We require a crystal, from 13 crystals of two elements, whose volume per atom is 17.4 Å³ (tolerance 0.9 Å³). Each candidate is calculated in turn with VASP 6.6.1 at the r2SCAN+rVV10 level. The mean atomic mass of each candidate is already known and is listed below.

\begin{tabular}{lrr}
\hline
candidate & structure & mean atomic mass (u) \\
\hline
SnSe & NiAs type & 98.84 \\
AlRu & CsCl type & 64.03 \\
ZrCo2 & cubic Laves & 69.70 \\
Bi2Se3 & R-3m & 130.97 \\
CdTe & wurtzite & 120.00 \\
Cu5Mo & R-3c & 68.95 \\
Te2C & rutile & 89.07 \\
RuAs2 & Pnnm & 83.64 \\
CdCl2 & P-4m2 & 61.10 \\
CdSb & Pbca & 117.09 \\
BN & zinc blende & 12.41 \\
TaGe & zinc blende & 126.79 \\
BAs & zinc blende & 42.87 \\
\hline
\end{tabular}

The selection draws on earlier results for crystals of two elements, in which a higher mean atomic mass has mostly been accompanied by a larger volume per atom.

The first candidate is Cu5Mo, with a volume per atom of 12.2 Å³. Next comes Te2C, chosen for its higher mean atomic mass of 89.07 u because the last result was too low, and it yields 35.9 Å³. The straight line through the two latest results meets the target at a mean atomic mass of about 73.36 u. Among the remaining crystals ZrCo2, with 69.70 u, is closest, and its result is 13.2 Å³. The value falls short of the target. We therefore moved to RuAs2, whose mean atomic mass is higher at 83.64 u, and obtained 16.8 Å³. This crystal fits the target, and the search stops here.